Using PBEsol in VASP, we search for the biaxial strain in the (001) plane at which the in-plane stress of ThAu (Cmcm) lies within 0.3 GPa of 2.8 GPa. The setting cannot be varied freely here, because results can be obtained at -3, -1.5, +1.5 and +3 % and at no other values.

The first run, at +1.5 %, gives 1.6 GPa. At this stage the value is too low. It is known that more stretching needs more tensile stress, and so the setting +3 % should bring the value closer to the target. The run gives 2.7 GPa. This falls within the tolerance, and with it the search ends after two runs in all.